Finding the biaxial strain in the (001) plane that gives Si5Ge2C3 (I-4m2) a chosen density of states near the Fermi level

The goal is a density of states near the Fermi level of 0.20 states/eV per atom for Si5Ge2C3 (I-4m2), with a tolerance of 0.01 states/eV per atom. We vary the biaxial strain in the (001) plane and calculate each case with LDA in CP2K 2026.2. Before these calculations, each structure had been relaxed with r2SCAN. Runs can only be made at -3, -1.5, 0, +1.5 and +3 %.

A first calculation at 0 % gives 0.18 states/eV per atom. That is too low. One run does not show which way to go, so a second run follows at −3 %. It gives 0.23 states/eV per atom. Following the straight line through the last two runs leads to about −1.2 %. So the next run is at −1.5 %, which yields 0.20 states/eV per atom. We are now within the tolerance, and the search is complete.